At which share of V replaced by Nb does the density of states near the Fermi level of V (bcc) come to 1.634 states/eV per atom, within 0.003 states/eV per atom? This is determined below with PBE in VASP. The settings considered here are restricted to 0, 25, 50, 75 and 100 %.

The search is begun at 50 %, where 1.601 states/eV per atom is found.

As the value lies below the target and one run alone does not indicate the trend, 100 % is tried next, giving 1.403 states/eV per atom.

The change moved the value away from the target. A run on the opposite side, at 25 %, yields 1.624 states/eV per atom.

Since the target was approached but not reached, the setting is moved further, to 0 %, resulting in 1.632 states/eV per atom.

The target is thus reached within the tolerance, and the search was completed after four runs.

All runs described above are listed in the table below in the order in which they were performed.

```json
[
  {"share replaced (%)": 50, "DOS within 0.4 eV of the Fermi level (states/eV per atom)": 1.601},
  {"share replaced (%)": 100, "DOS within 0.4 eV of the Fermi level (states/eV per atom)": 1.403},
  {"share replaced (%)": 25, "DOS within 0.4 eV of the Fermi level (states/eV per atom)": 1.624},
  {"share replaced (%)": 0, "DOS within 0.4 eV of the Fermi level (states/eV per atom)": 1.632}
]
```